Our target is a minimum direct gap of 2.143 eV, within 0.060 eV, among 16 crystals that contain selenium. Candidates are calculated one at a time with LDA in FLEUR. All structures were taken from an earlier relaxation with r2SCAN.

The table below gives the mean atomic mass of each candidate, which is known beforehand.

```
candidate,mean atomic mass (u)
InBi3Te5Se (Cm),146
LaCuSeO (P4/nmm),74
CsScSe2 (R-3m),84
BaNa2SiSe4 (I-42m),66
AlCdAsSe (R3m),73
Cd4Se3S (P3m1),90
ZnAlPSe (R3m),51
Pb2SeS (P4/nmm),131
InCu2BSe4 (I-4),71
GaPSe2S2 (C2),54
SrIn2Se4 (Cccm),90
Pb6Te5Se (P-3m1),163
TeSeO6 (R-3),38
SnPb2Te2Se (P-3m1),145
Mg5Te3Se2 (C2/m),66
GaTlSe2 (I4/mcm),108
```

Earlier results for crystals that contain selenium show that those with a higher mean atomic mass mostly have a smaller minimum direct gap, and we use this to guide the choice among them. For CsScSe2, the first candidate, we obtain 1.749 eV. Since the value is too low, the next candidate should have a lower mean atomic mass. We chose BaNa2SiSe4, with 66 u, and found 2.123 eV. This is close enough to 2.143 eV to satisfy the tolerance, and we take this crystal as the result.